Share of As replaced by P and the shear modulus of GaAlAs2 (P-4m2)

This section asks one question. What share of As replaced by P gives GaAlAs2 (P-4m2) a shear modulus of 29.1 GPa, within 0.4 GPa? Runs with GFN1-xTB in tblite 0.8.0 settle it. Only the settings 0, 25, 50, 75 and 100 % are available for runs.

We start at 75 %. The result is 35.0 GPa. The value is too high. A single run gives no direction, so we try 50 %. The result is 33.9 GPa. The step helped but was too small. Going on to 25 % gives 31.5 GPa. This moved toward the target, but not far enough. We go further, to 0 %. The result is 29.1 GPa. This matches the target within the tolerance, so the search ends after four runs.